Which of the crystals of space group Imm2 has the required minimum direct gap

Among 13 crystals of space group Imm2, we want the one whose minimum direct gap lies within 0.05 eV of 1.42 eV. We calculate the minimum direct gap for one candidate at a time with SCAN, using VASP. Keep in mind that the geometries come from an earlier relaxation with r2SCAN. Each candidate's mean atomic mass is known beforehand and appears in the table below.

| candidate | mean atomic mass (u) |
|---|---|
| AlIn2SbAs2 | 88.04 |
| Zn2CdO3 | 48.53 |
| Cd2HgTe2S | 118.78 |
| Cd4HgTe5 | 128.82 |
| AlIn2As2P | 72.91 |
| B3Sb2As | 58.48 |
| Al3Ga2Sb5 | 82.92 |
| B3SbAs2 | 50.67 |
| Sb3N5 | 54.41 |
| GaInCu2O4 | 46.95 |
| Mg5TeSeS3 | 42.43 |
| LaSc3Se6 | 74.76 |
| LaSc3S6 | 46.61 |

For crystals of space group Imm2, previous results indicate that the minimum direct gap mostly falls as the mean atomic mass rises: a higher mean atomic mass tends to mean a smaller minimum direct gap. The choice of candidate follows this trend.

The first candidate is GaInCu2O4, and its minimum direct gap comes out at 0.90 eV. The result falls short, so we pick Mg5TeSeS3, with a lower mean atomic mass of 42.43 u. Its result is 2.59 eV. Since the value is too high, the next choice is LaSc3S6, whose mean atomic mass of 46.61 u is higher. It yields 1.39 eV. That meets the requirement, and this crystal is the one the search was after. The search took three runs.